This entry records the search for a crystal, among 11 crystals with the spinel structure, with a minimum direct gap of 2.2 eV, within 0.1 eV. The minimum direct gap is calculated with r2SCAN in GPAW, one candidate at a time.

The table below shows the mean nearest-neighbour distance of each candidate, as obtained in earlier calculations.

```
candidate  mean nearest-neighbour distance (Å)
ZnIn2Se4                                  2.57
CaY2Se4                                   2.83
ZnRh2O4                                   2.01
MgIn2S4                                   2.51
MgGa2O4                                   1.98
MgAl2S4                                   2.42
MgAl2O4                                   1.93
MnAl2O4                                   1.94
MgAl2Se4                                  2.55
ZnAl2S4                                   2.35
Y2ZnSe4                                   2.60
```

In earlier results for crystals with the spinel structure, those with a larger mean nearest-neighbour distance have, for the most part, a smaller minimum direct gap. The selection of candidates takes this into account.

Calculated first, MgGa2O4 gives a minimum direct gap of 4.1 eV. Too high, so ZnAl2S4 is tried next, with a larger mean nearest-neighbour distance of 2.35 Å. Its result is 2.9 eV. A straight line through the last two results puts the target at a mean nearest-neighbour distance of about 2.57 Å. Among the remaining candidates, ZnIn2Se4 comes nearest, with 2.57 Å, and it gives 0.9 eV. Linear estimation from the two latest results points to a mean nearest-neighbour distance near 2.43 Å. The remaining candidate closest to this is MgAl2S4 (2.42 Å), for which the result is 3.0 eV. From the last two results, a linear estimate suggests a mean nearest-neighbour distance of about 2.48 Å. The nearest candidate still available is MgIn2S4, with a mean nearest-neighbour distance of 2.51 Å. It returns 2.2 eV. This is close enough to the target of 2.2 eV, and the search concludes with this crystal after five runs.